Search for a given effective hole mass among crystals of space group Fm-3m that contain oxygen

The aim is to identify, among 11 crystals of space group Fm-3m that contain oxygen, a crystal whose effective hole mass is 0.978 mₑ within 0.030 mₑ. Calculations with PBEsol in the unnamed plane-wave code are performed on one candidate at a time.

The minimum direct gaps of the candidates are known from previous calculations and are given below.

| candidate | minimum direct gap (eV) |
|---|---|
| Sr2HfGeO6 | 4.565 |
| Ca2TiSiO6 | 2.499 |
| LaNbPb2O6 | 1.568 |
| ZrTiPb2O6 | 2.426 |
| Sr2HfPbO6 | 2.627 |
| Sr2ZrHfO6 | 3.495 |
| HfTiPb2O6 | 2.458 |
| PaBa2LaO6 | 3.415 |
| Sr2HfSnO6 | 4.011 |
| PaBa2YO6 | 3.587 |
| ScNbPb2O6 | 2.518 |

The choice of candidates rests on earlier findings for crystals of space group Fm-3m that contain oxygen, according to which their minimum direct gaps and effective hole masses mostly increase together.

The first candidate is HfTiPb2O6, and its effective hole mass comes out at 0.438 mₑ. The value lies below the target. The next candidate is therefore Sr2HfSnO6, with a larger minimum direct gap of 4.011 eV, and its calculation yields 1.165 mₑ. A linear estimate from the last two results puts the target near a minimum direct gap of 3.612 eV. Of the candidates still available, PaBa2YO6, at 3.587 eV, is closest, and its calculation yields 0.987 mₑ. Accordingly, this is the crystal sought, and no further candidates need to be examined.